**Which of the films with (11-20) faces comes closest to a target electron affinity**

Which of these 13 films with (11-20) faces has an electron affinity of 3.33 eV, give or take 0.08 eV? One candidate at a time, HSE06@PBE calculations in GPAW 26.7.0 answer that. For the structures themselves, a prior relaxation with PBE was used. From earlier calculations, the band gap of each candidate is already known:

| candidate | crystal structure | film | band gap (eV) |
|---|---|---|---|
| BP(11-20) | wurtzite | 8.0 Å | 1.919 |
| ZnSiN2(11-20) | P3m1 | 13.8 Å | 2.303 |
| Zn2SeS(11-20) | P3m1 | 9.9 Å | 3.120 |
| MgCdTe2(11-20) | R3m | 7.0 Å | 2.522 |
| HfSiC2(11-20) | R3m | 6.6 Å | 1.573 |
| MgCdSeS(11-20) | R3m | 6.3 Å | 3.063 |
| GaAlAs2(11-20) | R3m | 4.1 Å | 2.425 |
| MgCd2Te3(11-20) | P3m1 | 7.0 Å | 2.403 |
| ZnCdSeS(11-20) | R3m | 6.1 Å | 2.653 |
| GaAlN2(11-20) | P3m1 | 6.3 Å | 3.410 |
| MgBe3O4(11-20) | P3m1 | 4.3 Å | 5.345 |
| LiO(11-20) | P6_3/mmc | 4.7 Å | 4.135 |
| MgPbSeS(11-20) | R3m | 6.1 Å | 1.401 |

For films with (11-20) faces, earlier results suggest that a larger band gap usually comes with a smaller electron affinity, so the choice follows that trend.

A first run on BP(11-20) yields 4.21 eV.

Too high. Moving to a larger band gap, the next candidate is MgCdSeS(11-20) at 3.063 eV, giving 3.59 eV.

Based on a straight line through the previous two results, a band gap of about 3.543 eV should do it. That makes GaAlN2(11-20) (3.410 eV) the best choice left, and it gives 3.32 eV.

With that, the search is over, since this crystal meets the target within tolerance.